# How to screen crystals that contain scandium for a target effective electron mass

In this example, the question is which of 10 crystals that contain scandium has an effective electron mass of 0.60 mₑ, within 0.03 mₑ. We calculate the effective electron mass for one candidate at a time, using LDA in VASP 6.6.1. Before we start, let's look at the band gap of each candidate, as found in earlier calculations.

```
candidate	band gap (eV)
LuSc2BiO6 (P4/mmm)	1.3
LaLuSc2O6 (P-3m1)	3.0
LuScAs2O8 (I-4m2)	3.7
ScTaGe2O6 (Fm-3m)	1.7
LuScTa2O8 (I-4m2)	3.9
La2ScGaO6 (P4/mmm)	2.8
ScInO3 (P6_3/mmc)	2.5
LaYSc2O6 (Cm)	3.2
ScGaInN3 (C2/m)	1.4
Lu2ScAlO6 (P-6m2)	3.0
```

Among crystals that contain scandium, those with a larger band gap have mostly shown a larger effective electron mass in earlier results. That rule guides the choice here. Starting with Lu2ScAlO6, the calculation yields 0.81 mₑ. The value lies above the target. A crystal with a smaller band gap is therefore next: ScInO3, whose band gap is 2.5 eV. It gives 0.30 mₑ. Using a straight line through the two latest results, the estimate is a band gap of about 2.8 eV. Of the candidates left, La2ScGaO6 (2.8 eV) is closest, and its result is 0.58 mₑ. Here we have found the crystal we wanted, after three runs.